The task is to find, among 10 crystals of space group P3m1, a crystal with an elastic constant C33 of 108.8 GPa, to within 10.0 GPa. Each candidate is calculated separately with MACE-MPA-0 in MACE.

We start from values found in earlier calculations. The following table gives the mean nearest-neighbour distance for each candidate.

```
candidate     mean nearest-neighbour distance (Å)
VCr2WN4                                    2.0622
CoNiCu3Pt                                  2.5281
Mg6TeSe4S                                  2.5877
In3As2P                                    2.6289
CoAg5Pd3Sn3                                2.7677
Al7Co2Ni2Cu4                               2.4290
HfSi4Ge2C3                                 2.0965
SiGe7                                      2.4512
Ta3Nb3V2N8                                 2.1828
MgCu3O4                                    1.9608
```

In earlier results for crystals of space group P3m1, crystals with a larger mean nearest-neighbour distance mostly show a lower elastic constant C33. The choice of candidate follows this trend.

First in line is Al7Co2Ni2Cu4. The calculated elastic constant C33 is 248.2 GPa. That is too high, so next we pick a crystal with a larger mean nearest-neighbour distance: In3As2P, at 2.6289 Å. It gives 102.2 GPa. This crystal meets the target of 108.8 GPa. The search took two runs.